## The minimum direct gap across crystals of space group P-6m2 that contain sulfur: a search for a set value

This search looks for a crystal with a minimum direct gap of 0.79 eV, within 0.04 eV, among 11 crystals of space group P-6m2 that contain sulfur. Each candidate is calculated separately with r2SCAN+D3(BJ) as implemented in VASP.

For each candidate, the mean nearest-neighbour distance from earlier calculations is given in the following table.

```
candidate,mean nearest-neighbour distance (Å)
WMoS4,2.4027
Ga2SeS,2.3907
GaHgSeS,2.4523
MoSeS,2.4548
Mo3SnS8,2.4462
WMoSe2S2,2.4672
WMo2S6,2.4019
WSeS,2.4685
TiSnS4,2.5238
In2SeS,2.5827
Al2SeS,2.3727
```

The selection relies on a trend seen in earlier results for crystals of space group P-6m2 that contain sulfur: a larger mean nearest-neighbour distance mostly accompanies a smaller minimum direct gap.

The first candidate is WMoS4, with a calculated minimum direct gap of 1.58 eV.

The result is too high. The next candidate therefore has a larger mean nearest-neighbour distance: WSeS, at 2.4685 Å, which gives 1.00 eV.

This is above the target, so a crystal with a larger mean nearest-neighbour distance is taken next: TiSnS4, with a mean nearest-neighbour distance of 2.5238 Å. It gives 0.69 eV.

The mean nearest-neighbour distance of the wanted crystal is expected to lie between 2.4685 Å and 2.5238 Å, according to the results to date and the rule that guided the search. No untried candidate falls within these bounds, so the search ends here. The closest value, 0.69 eV, was obtained for TiSnS4.